## Searching among films with (001) faces for a chosen ionisation energy

The search covers 11 films with (001) faces, with the goal of an ionisation energy of 4.0 eV within 0.1 eV. One candidate at a time is calculated with r2SCAN, run in VASP.

The table below gives the band gap of each candidate, taken from earlier calculations.

\begin{tabular}{lrrr}
\hline
candidate & crystal structure & film & band gap (eV) \\
\hline
MgHf2O5(001) & Cmcm & 15.5 Å & 4.2 \\
NaSbO2(001) & C2/c & 6.6 Å & 2.0 \\
HfSe2(001) & P2\_1/c & 13.2 Å & 1.3 \\
ZrO2(001) & P2\_1/c & 5.2 Å & 4.4 \\
PbF2(001) & P4\_12\_12 & 10.0 Å & 4.4 \\
CaSO4(001) & Cmcm & 14.0 Å & 6.4 \\
BaGeO3(001) & P2\_12\_12\_1 & 6.4 Å & 4.2 \\
TaNO(001) & P2\_1/c & 7.7 Å & 2.3 \\
PbO2(001) & rutile & 3.4 Å & 1.5 \\
Li9Bi2Sb(001) & Immm & 14.0 Å & 1.2 \\
Pb3TeSe2(001) & Immm & 13.2 Å & 1.2 \\
\hline
\end{tabular}

In earlier results for films with (001) faces, candidates with a larger band gap have mostly had a higher ionisation energy. This is used here to narrow the choice. We begin with NaSbO2(001), for which the calculation gives 4.9 eV. To bring the value down toward the target, we move to a smaller band gap with Li9Bi2Sb(001), whose band gap is 1.2 eV. Its result is 4.0 eV. Its result matches the target of 4.0 eV within the tolerance, so the search stops after two runs with this crystal.